## The volume per atom across crystals that contain antimony and the search for a chosen value

This section seeks, among 11 crystals that contain antimony, a crystal whose volume per atom equals 26.15 Å³ to within 0.70 Å³, with each candidate calculated in turn using LDA as implemented in VASP.

Already known for each candidate is the mean atomic mass, which the following table lists.

```
candidate        structure  mean atomic mass (u)
Al2InSb3             I-4m2                  89.0
Li3Sb                Fm-3m                  35.6
Mg2Sb         antifluorite                  56.8
InB2Sb2As            I-4m2                  75.8
BaCa2Sb2             P-3m1                  92.2
Al5SbAs2P2            Imm2                  46.8
AlIn4SbAsP3             Pm                  77.6
B4SbP3               P-43m                  32.2
AlGaIn2Sb3As          Pmm2                  95.8
Hf2Be2AlSb           P-6m2                  87.3
Ba2SbPO6             Fm-3m                  52.3
```

The choice of candidates is guided by earlier results for crystals that contain antimony, in which the volume per atom is mostly larger where the mean atomic mass is higher.

1. For the first candidate, Li3Sb, the result is 16.50 Å³.
2. This falls short of the target, and the search therefore turns to a crystal with a higher mean atomic mass, namely Mg2Sb (56.8 u). Its result is 26.08 Å³.

The search therefore ends with this crystal, which matches the target of 26.15 Å³ after two runs.